Target: electron affinity of 3.76 eV, within 0.08 eV, among 15 films with (11-20) faces that contain sulfur. Method LDA, program VASP, one candidate per run. Geometries: relaxed earlier with PBEsol.

For reference, the band gap of each candidate, known from previous calculations, is tabulated here.

| candidate | crystal structure | film | band gap (eV) |
|---|---|---|---|
| CaPbS2(11-20) | R-3m | 4.1 Å | 2.52 |
| Pb2SeS(11-20) | P3m1 | 4.2 Å | 1.20 |
| Hg2TeS(11-20) | P3m1 | 8.8 Å | 0.79 |
| K3Na2Bi5S10(11-20) | – | 10 Å, Na at the surface | 1.03 |
| GeSnTeS(11-20) | R3m | 8.2 Å | 0.64 |
| Zn5Se2S3(11-20) | R3m | 7.7 Å | 2.27 |
| GeSnSeS(11-20) | R3m | 6.0 Å | 0.36 |
| K3Ag2Bi5S10(11-20) | – | 10 Å, Ag at the surface | 0.68 |
| Hg2SeS(11-20) | P3m1 | 4.3 Å | 1.39 |
| Ge3TeSeS(11-20) | P3m1 | 5.9 Å | 0.48 |
| ZnSiCS(11-20) | R3m | 9.9 Å | 0.99 |
| Y2SO2(11-20) | P-3m1 | 5.6 Å | 1.97 |
| Cd5Se2S3(11-20) | R3m | 8.4 Å | 1.44 |
| Al2CS(11-20) | R3m | 6.9 Å | 1.07 |
| Zn2SeS(11-20) | P3m1 | 5.8 Å | 2.43 |

Among films with (11-20) faces that contain sulfur, earlier results indicate that a larger band gap mostly goes with a smaller electron affinity. The choice of candidates was guided by this.

Starting with Zn5Se2S3(11-20), an electron affinity of 3.91 eV is obtained.

Above target, hence a candidate with a larger band gap: Zn2SeS(11-20) (band gap 2.43 eV) gives 3.83 eV.

This result meets the target of 3.76 eV, so the crystal sought has been found, after two runs.